This memo tracks a search: for Mn3MoO8 (P2/m), what biaxial strain in the (001) plane brings the maximum atomic spin moment to 2.573 μB within 0.010 μB? Each run uses PBE in VASP 6.6.1. Keep in mind that the calculations can only be done at -2, -1, 0, +1 and +2 %.

The first run, at 0 %, gives 2.604 μB. Too high so far. One run is not enough to know which way to go, so a second one at −2 % follows, giving 2.483 μB. The target lies between the results at −2 % and 0 %, so the next run is at −1 %, in between. It gives 2.546 μB. Bottom line: no available setting meets the tolerance. The results for neighbours −1 % and 0 % sit on either side of 2.573 μB. The nearer one is −1 %, at 2.546 μB, and a straight-line fit between the two reaches the target at about −0.5 %.

All of the runs mentioned so far are summarised below, in the sequence in which they were made.

```
strain (%)  max. spin moment of an atom (μB)
0                                      2.604
−2                                     2.483
−1                                     2.546
```